Our target is a density of 4.980 g/cm³ for Cu2SiO4 (I4_1/amd), with a tolerance of 0.005 g/cm³. The setting we vary is the strain along [001] under uniaxial stress, and each run uses PBEsol in Quantum ESPRESSO 7.5. In this workflow the setting can take the values -1.5, -0.75, 0, +0.75 and +1.5 % and nothing in between.

Our first setting is 0 %. The result is 4.926 g/cm³. The next run uses -1.5 %. It was chosen because the value so far is too low and because stretching a crystal usually lowers its density. The result is 4.978 g/cm³. The result is within the tolerance, which ends the search.